The search concerns AlGa2N3 (R3) and asks which biaxial strain in the (0001) plane brings its mean nearest-neighbour distance to 1.9393 Å, within 0.0020 Å. The answer is obtained from PET-OMat-S calculations in UPET. Calculations are available only at -1.2, 0, +1.2 and +2.4 %.

The search begins at 0 %, where the result is 1.9283 Å. So far the result is too low. It is known that stretching a crystal usually moves its atoms apart. The search therefore moves to +2.4 %, and the result there is 1.9483 Å. The last two results, joined by a straight line, point to about +1.3 %. The nearest available setting is used, at +1.2 %, and gives 1.9392 Å. This satisfies the tolerance. The search therefore ends, having required three runs in total.

The table below summarises every run described above, in the sequence in which it was performed.

| strain (%) | mean nearest-neighbour distance (Å) |
|---|---|
| 0 | 1.9283 |
| 2.4 | 1.9483 |
| 1.2 | 1.9392 |